We have 10 crystals of three elements and want one with a transverse speed of sound of 3.154 km/s, give or take 0.090 km/s. The transverse speed of sound is calculated with PBEsol, using the unnamed code, for one crystal at a time. The following table gives the volume per atom for each candidate, as obtained in earlier calculations.

```
candidate,volume per atom (Å³)
FeRu2Pb (Heusler),15.205
Lu3GaO6 (R-3),12.671
Mn4Co3Pd (P4/mmm),11.944
SbNO (I2_12_12_1),19.975
MoSiAs (P4/nmm),15.079
Al3Cu2Ru (P4/mmm),13.022
NaCoO2 (R-3m),9.261
TiVSi4 (F222),13.084
ZrAl2O5 (Cmcm),11.125
WMoGe (R3m),15.579
```

Earlier results for crystals of three elements suggest a trend: a larger volume per atom usually comes with a lower transverse speed of sound. The choice of candidates follows this trend. For TiVSi4, our first candidate, the calculation gives 5.460 km/s. To bring the result down, we pick a crystal with a larger volume per atom, namely SbNO at 19.975 Å³. The calculation gives 1.540 km/s. The result is below the target, so the next candidate should have a smaller volume per atom. We take WMoGe, whose volume per atom is 15.579 Å³, and get 1.952 km/s. We fell short, so next comes MoSiAs, whose volume per atom of 15.079 Å³ is smaller. Its result is 3.506 km/s. Since we are above the target, we move to a larger volume per atom. The candidate is FeRu2Pb (15.205 Å³), and it gives 2.432 km/s. After five runs, the search ends without a match. The results so far, together with the rule that guided the search, place the wanted crystal at a volume per atom between 15.079 Å³ and 15.205 Å³, but none of the untried candidates falls in that range. The closest result was that of MoSiAs, at 3.506 km/s.